The task: find the biaxial strain in the (001) plane at which Co2SbAsS2 (P2_1) has a minimum direct gap of 0.662 eV, give or take 0.006 eV. Calculations with PBE, run in Quantum ESPRESSO 7.5, will answer it. Before you choose, check which settings are available. The calculations exist only for -1.6, -0.8, 0, +0.8 and +1.6 %.

At 0 %, the first run comes out at 0.709 eV. That is too high. With only one run, we do not yet know which way to go, so a second run is made at +0.8 %. It gives 0.678 eV. Since the last step helped but did not go far enough, we continue to +1.6 %, which yields 0.648 eV. The search ends without a match. The target of 0.662 eV lies between the results for +0.8 % and +1.6 %, which are neighbouring settings, but neither result is within the tolerance. The closer one is +1.6 %, with 0.648 eV. A straight line between the two results reaches the target at about +1.23 %.